# Finding the share of Zn replaced by Cd that gives ZnTe (zinc blende) a set volume per atom

The task was to find the share of Zn replaced by Cd that brought the volume per atom of ZnTe (zinc blende) to 27.655 Å³, within 0.300 Å³. Calculations were done with PBEsol+D3(BJ) in SIESTA. Only the settings 0, 25, 50, 75 and 100 % were accessible to the calculations.

Starting at 75 %, we obtained 31.785 Å³.

As the value was too high and the direction unclear, we made a second run at 25 %. The result was 29.090 Å³.

The change was in the right direction but too small, so we went on to 0 %, which gave 27.805 Å³.

The value was within the tolerance, which ended the search.